**Using biaxial strain in its plane to adjust the mean nearest-neighbour distance of Bi2TeSe2 (single layer)**

For Bi2TeSe2 (single layer), the mean nearest-neighbour distance depends on the biaxial strain in its plane. We look for the setting that gives 2.974 Å, within 0.002 Å, using PBE in GPAW. The available settings are limited to -2, -1, 0, +1 and +2 %. Other settings cannot be computed.

The first run, at 0 %, gives 2.965 Å.

Here the result is too low. Since stretching a crystal usually moves its atoms apart, we can tell where to look rather than guess. The next run uses +1 %, and it yields 2.974 Å. That is close enough to 2.974 Å, and we can stop here.